Adjustment of the minimum direct gap of BN (P-6m2) by biaxial strain in the (0001) plane

At which biaxial strain in the (0001) plane does the minimum direct gap of BN (P-6m2) come to 5.30 eV, to within 0.01 eV? Calculations with r2SCAN+rVV10 in VASP 6.6.1 are used to answer this. Calculations are available only at the following settings: -2.4, -1.6, -0.8 and 0 %.

The search begins at 0 %, where the result is 5.09 eV. At the extreme setting used first, the value was too low. This leaves only the settings on one side to be tried. The run at -1.6 % gives 5.23 eV. From the last two runs, a linear estimate puts the target at about -2.40 %. Of the settings available, -2.4 % lies closest, and there the result is 5.30 eV. This value meets the target of 5.30 eV within the tolerance, which concludes the search.